### Search for a given band gap among crystals that contain indium

Calculations with r2SCAN in VASP 6.6.1, done one candidate at a time, are used to find which of 15 crystals that contain indium has a band gap of 2.35 eV within 0.10 eV. Relaxed structures served as input, obtained beforehand with PBEsol.

Each candidate's mean atomic mass, known beforehand, is given in the following table.

| candidate | structure | mean atomic mass (u) |
|---|---|---|
| In2CdSe4 | I-4 | 94 |
| In6Au2Sn | P-3m1 | 134 |
| InBAsN | R3m | 54 |
| Al2GaInN4 | I-42m | 37 |
| ZrHfInTlO6 | Cm | 68 |
| In6TeO12 | R-3 | 53 |
| Al4InAs2P3 | Imm2 | 47 |
| AlIn | R-3m | 71 |
| GaInO3 | R3c | 47 |
| In2BiSb | R3m | 140 |
| GaIn2N3 | Cm | 57 |
| In3Sb2As | P3m1 | 110 |
| GaIn3As2P2 | Pmm2 | 78 |
| In12Bi2SbAs3P6 | P1 | 97 |
| AlInSbN | Pmm2 | 69 |

In earlier results for crystals that contain indium, crystals whose mean atomic mass is higher mostly had a smaller band gap. The search follows this rule within the family. The first candidate is In12Bi2SbAs3P6, with a band gap of 0.00 eV. With the result too low, Al4InAs2P3 is chosen for its lower mean atomic mass of 47 u. It returns 1.63 eV. The value is below the target. A candidate with a lower mean atomic mass, Al2GaInN4 at 37 u, gives 2.41 eV. This is the crystal the search was looking for, found after three runs.